Calculations with r2SCAN in VASP are used to find the biaxial strain in the (001) plane at which Sc2Al3InN6 (Cm) has a mean nearest-neighbour distance of 2.066 Å. A deviation of up to 0.003 Å is accepted. The search is limited to the settings -4.5, -3, -1.5 and 0 %, since runs are possible there and nowhere else.

The first run, at 0 %, gives 2.072 Å. So far the result is too high. It is known that stretching a crystal usually moves its atoms apart. This points to -1.5 % as the next setting, which gives 2.057 Å. Among the available settings, none hits the target. The results for -1.5 % and 0 % bracket 2.066 Å, and these two settings are neighbours. The better of them is 0 %, with 2.072 Å. By linear interpolation, the target would be reached at roughly -0.6 %.